# Which of the crystals that contain barium has the wanted elastic constant C44

The target is an elastic constant C44 of 101.46 GPa, within 3.00 GPa. There are 9 crystals that contain barium to choose from. Each is calculated in turn with PBE in GPAW 26.7.0.

For each candidate, earlier calculations provide the formation energy. These values are given in the table.

| candidate | formation energy (eV/atom) |
|---|---|
| BaIrO3 (cubic perovskite) | -1.457 |
| BaMoO3 (cubic perovskite) | -2.368 |
| BaCa2AsP (P4mm) | -1.038 |
| Ba2InAgO4 (P4/mmm) | -1.800 |
| Ba2ZrTiO6 (Fm-3m) | -3.175 |
| BaSi2 (P6/mmm) | -0.330 |
| Ba2O3 (I4_1md) | -2.042 |
| Ba2TiPbO6 (Fm-3m) | -2.363 |
| BaCd2Sb2 (P-3m1) | -0.553 |

Earlier results for crystals that contain barium show a trend. Those with a higher formation energy mostly have a lower elastic constant C44. We use this to guide the choice. For BaSi2, the first candidate, the calculated elastic constant C44 is 41.70 GPa. This is too low, so the next candidate has a lower formation energy: Ba2InAgO4, with -1.800 eV/atom. It gives 6.97 GPa. This goes against the rule of thumb. Ba2InAgO4 moved the result away from the target, so other factors besides the formation energy matter. The search continues. Since the value is too low, we move to a lower formation energy. The candidate is BaMoO3 (-2.368 eV/atom), which gives 87.68 GPa. Too low. A crystal with a lower formation energy is next. Ba2ZrTiO6 has -3.175 eV/atom and gives 99.83 GPa. This is the crystal we were looking for. No more candidates are needed.